Among 11 crystals that contain fluorine, I wanted one with a density of 6.29 g/cm³, to within 0.20 g/cm³. The density was calculated with PBE in VASP 6.6.1 for one candidate at a time. I had the mean atomic mass for every candidate beforehand. Here it is:

```
candidate    structure  mean atomic mass (u)
TeF        zinc blende                 73.30
CaF7             Im-3m                 21.63
Lu2SiF2          P-3m1                 83.20
BeRuF6           Fm-3m                 28.01
Sn4F             Pm-3m                 98.77
KF                Amm2                 29.05
CsCaF4          P4/mmm                 41.50
Na3SF             P2_1                 24.01
B3F2              P4mm                 14.09
Ge2F3           P6/mmm                 40.45
HfH2F2          I4/mmm                 43.70
```

For crystals that contain fluorine, earlier results point to a pattern: a higher mean atomic mass usually comes with a higher density. That is what I went by here.

I began with CaF7 and got 3.25 g/cm³. Since the result is below the target, I picked TeF, with a higher mean atomic mass of 73.30 u. Its result is 4.97 g/cm³. That is too low, so next is a crystal with a higher mean atomic mass: Sn4F, with 98.77 u. It gives 6.41 g/cm³. This crystal fits the target within the tolerance, and I stopped the search after three runs.